We go through 11 films that contain gallium one at a time, computing the electron affinity with PBE in VASP 6.6.1, until one lands within 0.03 eV of 4.54 eV. Earlier calculations give the band gap for each candidate, listed in the table below.

| candidate | crystal structure | film | band gap (eV) |
|---|---|---|---|
| GaIn5P6(10-10) | P31m | 12.5 Å | 1.18 |
| GaCuO2(10-10) | P6_3/mmc | 13.1 Å | 0.57 |
| Ga2InAs2P(11-20) | P3m1 | 10.3 Å | 0.94 |
| AlGaIn3Sb3N2(010) | Cm | 6.0 Å | 0.24 |
| Al4GaP5(100) | I-4m2 | 5.8 Å | 0.47 |
| Al2Ga3Sb5(11-20) | – | 9 Å, Sb at the surface | 0.71 |
| Al2Ga3P5(100) | I-4m2 | 7.8 Å | 1.33 |
| Ga3Sb2As(100) | Imm2 | 6.4 Å | 0.19 |
| GaAlSb2(11-20) | R3m | 13.2 Å | 0.66 |
| GaP(11-20) | wurtzite | 11.6 Å | 1.51 |
| Ga5SbAs4(010) | Cm | 6.2 Å | 0.29 |

Within films that contain gallium, earlier results show that a larger band gap mostly means a smaller electron affinity. The search relies on this rule for these crystals only.

The calculation for GaAlSb2(11-20), our first pick, gives 3.99 eV. Since the value is too low, we try Ga3Sb2As(100), which has a smaller band gap (0.19 eV). Result: 4.53 eV. This crystal fits 4.54 eV, so the search closes after two runs.